# TaRuS4 (P2_1/c): finding the pressure that gives the wanted lattice parameter a

I want to know at which pressure the lattice parameter a of TaRuS4 (P2_1/c) reaches 5.81 Å, within 0.01 Å. I answer this with PBE calculations in CP2K 2026.2. The available runs cover 0, 5, 10 and 15 GPa and nothing in between.

The run at 0 GPa comes out at 5.95 Å.

At this point the value was too high, and it is known that pressure usually shortens the lattice parameters. Following that, I tried 5 GPa, which gave 5.90 Å.

A linear estimate gives about 14.0 GPa. The nearest available setting is 15 GPa, and there the value is 5.81 Å.

That is within the tolerance, so I ended the search here after three runs.